Sought: the pressure that gives Al2CuIr (P4/mmm) a mean nearest-neighbour distance of 2.53 Å, within 0.01 Å. All runs were made with PBEsol in VASP. No settings other than 0, 2, 4 and 8 GPa were considered in the calculations.

The value obtained in the first run, at 2 GPa, is 2.56 Å. The next run used 8 GPa, which gave 2.53 Å. This setting was chosen on the side indicated by physics, since pressure usually brings the atoms closer together and the preceding value was too high. This value lies within the tolerance, so the search was concluded after two runs.